Which share of Al replaced by Ti gives Al (fcc) a density of 4.42 g/cm³, to within 0.10 g/cm³? Runs with PBEsol in VASP 6.6.1 settle the question. For this task, you pick your runs from 0, 25, 50, 75 and 100 % and from nothing else.

At 25 %, the first calculation yields 3.47 g/cm³. Too low, and with only one point you cannot tell the direction. The next run, at 50 %, gives 3.94 g/cm³. A straight line through the last two runs reaches the target at about 76 %. The nearest available setting is 75 %, which gives 4.42 g/cm³. This lies within the tolerance, so the search stops.